Calculations with PBE in VASP were used to find at which biaxial strain in the (001) plane the density of FeNi3 (C2/m) came to 8.62 g/cm³, within 0.01 g/cm³. The settings open to the runs were limited to -0.5, 0, +0.5 and +1 %.

The starting point was 0 %, where the value came out as 8.67 g/cm³. The last value was too high. The next setting, +1 %, was taken from the side indicated by the fact that stretching a crystal usually lowers its density, and the run gave 8.58 g/cm³. The straight line through the two latest points met the target at about +0.56 %. At +0.5 %, the nearest available setting, the result was 8.62 g/cm³. The result matched the target of 8.62 g/cm³ within the tolerance, and no further runs were made.

The runs described above are collected in the table below, in the order in which they were performed.

```
strain (%)  density (g/cm³)
0                      8.67
1                      8.58
0.5                    8.62
```